Lattice parameter b of Sn2SeS3 (Cm) as a function of pressure

At which pressure does Sn2SeS3 (Cm) attain a lattice parameter b of 3.6862 Å, within a tolerance of 0.0040 Å? Calculations with PBE+D3(BJ) in GPAW 26.7.0 are used to answer this. The set of admissible settings is restricted to 0, 1.5, 3 and 6 GPa.

Starting at 0 GPa, the value obtained is 3.7064 Å.

At this stage the result is too high. It is known that pressure usually shortens the lattice parameters. The search therefore moves to 3 GPa, where the calculated value is 3.6646 Å.

A straight line through the last two runs reaches the target at about 1.4 GPa. The nearest available setting is 1.5 GPa, which gives 3.6848 Å.

The result matches the target within the tolerance, and the workflow stops after three runs.

All runs discussed in this section are collected in the following table, ordered as they were made.

| pressure (GPa) | b (Å) |
|---|---|
| 0 | 3.7064 |
| 3 | 3.6646 |
| 1.5 | 3.6848 |